We search 13 crystals of space group P2/m that contain palladium for a maximum atomic spin moment of 0.82 μB. The tolerance is 0.09 μB. Candidates are calculated one at a time with PBEsol in VASP 6.6.1.

The density of states near the Fermi level of every candidate is known from earlier calculations. Here they are.

| candidate | DOS within 0.2 eV of the Fermi level (states/eV per atom) |
|---|---|
| Ni2PdPt | 1.6 |
| Co4PdPt2Ru | 1.3 |
| MnNiPd2O4 | 0.5 |
| FeCoNiPd | 0.9 |
| Ni5Pd | 1.7 |
| MnFeCo3Pd3 | 1.0 |
| Co3Ni4Pd | 1.1 |
| Ni7Pd | 1.7 |
| Co4PdPt2Rh | 1.1 |
| FeNiPdPt | 1.0 |
| Co8PdRu | 1.3 |
| Ni5Pd3 | 1.6 |
| MnPdTe2Se2 | 0.6 |

The trend holds within crystals of space group P2/m that contain palladium. Earlier results link a higher density of states near the Fermi level to a smaller maximum atomic spin moment in most cases. So the density of states near the Fermi level guides the choice.

We start with FeCoNiPd. The result is 2.81 μB. We are above the target. We pick a crystal with a higher density of states near the Fermi level. That is Ni5Pd, with 1.7 states/eV per atom, and it gives 0.69 μB. The result is too low. Ni2PdPt has a lower density of states near the Fermi level, namely 1.6 states/eV per atom. It comes out at 0.81 μB. This is the crystal we wanted. No further candidates are needed.